A target lattice parameter a among crystals of space group P6_3mc that contain tin

Candidates: 12 crystals of space group P6_3mc that contain tin. Target lattice parameter a: 4.470 Å, within 0.050 Å. Method: r2SCAN in GPAW 26.7.0, one candidate at a time. Below, each candidate appears with its known mean atomic mass.

```
candidate,mean atomic mass (u)
NaSnP,57.56
CsSnP,94.20
LuCuSn,119.08
KSnP,62.93
AgSnN,80.20
NaSnN,51.90
KSnAs,77.58
YAgSn,105.16
SiSn3,96.05
GeSn3C2,75.46
KSnSb,93.19
KSnBi,122.26
```

Among crystals of space group P6_3mc that contain tin, a higher mean atomic mass mostly goes with a larger lattice parameter a. Earlier results show this. The choice of candidate follows it. KSnAs is calculated first. It gives 4.131 Å. The result is too low. Next is CsSnP, with a higher mean atomic mass (94.20 u). It gives 4.093 Å. The result for CsSnP moved away from the target. This goes against the rule of thumb. The mean atomic mass alone does not decide the outcome. To raise the result, we pick LuCuSn, whose mean atomic mass is higher at 119.08 u. The calculation gives 4.460 Å. This is the crystal that was looked for. The search took three runs.